I searched for the strain along [001] under uniaxial stress at which the volume per atom of CaS (rock salt) comes to 22.199 Å³, with a tolerance of 0.020 Å³, running PET-OMAD-S in UPET. My runs are limited to -1, 0, +1 and +2 %, with nothing in between.

I started at 0 % and got 22.345 Å³. At this point the value is too high. Since stretching a crystal usually gives it more volume, I moved to −1 %, which gave 22.190 Å³. That meets the target within the tolerance, after two runs. An interpolation between the runs puts the exact value of 22.199 Å³ at about −0.94 %.